The aim is to find the strain along [001] under uniaxial stress at which KTaO3 (cubic perovskite) has a density of 7.088 g/cm³, to within 0.010 g/cm³. Each run uses PBEsol in VASP. Calculations are available only at -4.5, -3, -1.5 and 0 %.

The first run, at -4.5 %, gives 7.233 g/cm³. It is established that stretching a crystal usually lowers its density. With the value so far too high, the search continues at -3 %. The result is 7.156 g/cm³. A linear estimate from the last two results puts the target near -1.7 %. The closest setting available, -1.5 %, gives 7.081 g/cm³. This is within the tolerance, and the search ends.